**Dependence of the volume per atom of Ti3TaSi4 (Pmmm) on pressure**

The aim is to find the pressure at which Ti3TaSi4 (Pmmm) has a volume per atom of 14.111 Å³ within 0.020 Å³, using PBEsol calculations in GPAW 26.7.0. Runs are available only at 0, 1.5, 3 and 4.5 GPa.

A first calculation at 0 GPa yields 14.535 Å³. Because pressure lowers the volume per atom, a value that is too high calls for a move toward 1.5 GPa. That run gives 14.389 Å³. A linear estimate from the last two runs puts the target near 4.4 GPa. The closest setting available is 4.5 GPa, and it yields 14.119 Å³. With 14.119 Å³ at 4.5 GPa, the target of 14.111 Å³ is reached after three runs.